Which of 15 crystals of two elements has a band gap of 4.25 eV, within 0.10 eV? We calculate the band gap one candidate at a time with LDA in GPAW. For the structures, we relied on a prior relaxation with r2SCAN. Below is the mean atomic mass for all candidates, known before the search starts.

<table>
<tr><th>candidate</th><th>structure</th><th>mean atomic mass (u)</th></tr>
<tr><td>Al2O3</td><td>R3m</td><td>20</td></tr>
<tr><td>TiO2</td><td>Pbcn</td><td>27</td></tr>
<tr><td>GeO2</td><td>rutile</td><td>35</td></tr>
<tr><td>PtGe2</td><td>Cmce</td><td>113</td></tr>
<tr><td>BaO</td><td>rock salt</td><td>77</td></tr>
<tr><td>ZrSe2</td><td>P2_1/c</td><td>83</td></tr>
<tr><td>La3Ir2</td><td>R-3</td><td>160</td></tr>
<tr><td>Al5Fe3</td><td>P4/mmm</td><td>38</td></tr>
<tr><td>TiPt3</td><td>Cu3Au type</td><td>158</td></tr>
<tr><td>MgSe</td><td>zinc blende</td><td>52</td></tr>
<tr><td>Si9Ge</td><td>Cm</td><td>33</td></tr>
<tr><td>InBr</td><td>Cmcm</td><td>97</td></tr>
<tr><td>RuGe2</td><td>Cmce</td><td>82</td></tr>
<tr><td>SnS2</td><td>I-42d</td><td>61</td></tr>
<tr><td>In2O3</td><td>R-3c</td><td>56</td></tr>
</table>

In earlier results for crystals of two elements, the ones whose mean atomic mass is higher mostly have a band gap that is smaller, so the mean atomic mass is a useful guide here.

1. To start, we calculate BaO and get 1.87 eV.
2. Too low a value calls for a lower mean atomic mass. The candidate Al2O3, with 20 u, is calculated next and gives 4.22 eV.

That fits the target of 4.25 eV, so this crystal is the answer.